**Finding the share of Zn replaced by Mg that gives ZnSe (zinc blende) the wanted density**

This memo tracks a search on ZnSe (zinc blende). The share of Zn replaced by Mg is varied until the density is 3.19 g/cm³ within 0.10 g/cm³. All runs use rev-vdW-DF2 in CP2K. The calculations cover 0, 25, 50, 75 and 100 %. No other settings are available.

At 50 %, the first calculation gives 4.06 g/cm³.
The value is above target. To find the direction, we run at 75 %. Result: 3.59 g/cm³.
The last two points, joined by a straight line, hit the target near 96 %. Next run: 100 %. Result: 3.15 g/cm³.
That meets the target of 3.19 g/cm³ within the tolerance. No further runs are needed.